Sought is the pressure at which TaInN2O (C2/m) has a mean nearest-neighbour distance of 2.0290 Å, within 0.0010 Å. Calculations with PBEsol in VASP are used. The settings available for runs are limited to 0, 3, 6 and 12 GPa.

Starting at 0 GPa, the result is 2.0553 Å. It is known that pressure usually brings the atoms closer together. With the current value too high, 6 GPa was therefore chosen next, and 2.0418 Å was obtained. A linear estimate from the last two runs puts the target near 11.7 GPa. At 12 GPa, the closest setting available, 2.0286 Å is obtained. Since the target is reached within the tolerance, the search is complete.